Which of 10 crystals of space group R-3 has a band gap of 1.273 eV, to within 0.100 eV? To answer this, the band gap is calculated with LDA in GPAW for one candidate at a time. The geometries were not optimised in this step, having previously been relaxed with r2SCAN. The table below gives the mean atomic mass of every candidate, which is known in advance.

```json
[
  {"candidate": "TiZnBr6", "mean atomic mass (u)": 74},
  {"candidate": "CaTiO3", "mean atomic mass (u)": 27},
  {"candidate": "Li2MoGeS6", "mean atomic mass (u)": 37},
  {"candidate": "SiSn3O8", "mean atomic mass (u)": 43},
  {"candidate": "Li2MgC2O6", "mean atomic mass (u)": 14},
  {"candidate": "Li2MoGeSe6", "mean atomic mass (u)": 66},
  {"candidate": "VAgO3", "mean atomic mass (u)": 41},
  {"candidate": "CdTiO3", "mean atomic mass (u)": 42},
  {"candidate": "Li2MoGeO6", "mean atomic mass (u)": 28},
  {"candidate": "AlInSe3", "mean atomic mass (u)": 76}
]
```

Earlier results for crystals of space group R-3 show that those with a higher mean atomic mass mostly have a smaller band gap, and this guides the choice of candidates. For CdTiO3, the first candidate, the calculation yields 2.889 eV. The result lies above the target. A candidate with a higher mean atomic mass is therefore selected, namely TiZnBr6, at 74 u, and its calculation yields 1.030 eV. A straight line through the last two results places the target at a mean atomic mass of about 70 u. Of the remaining candidates, Li2MoGeSe6 comes closest, with 66 u, and gives 0.000 eV. The outcome for Li2MoGeSe6 runs against the guiding tendency and takes the value further from the target. The mean atomic mass is therefore an imperfect guide, and the search goes on. To raise the result, the search moves to a lower mean atomic mass, selecting SiSn3O8 (43 u). The value obtained is 1.328 eV. This identifies the crystal sought, and the search concludes after four runs.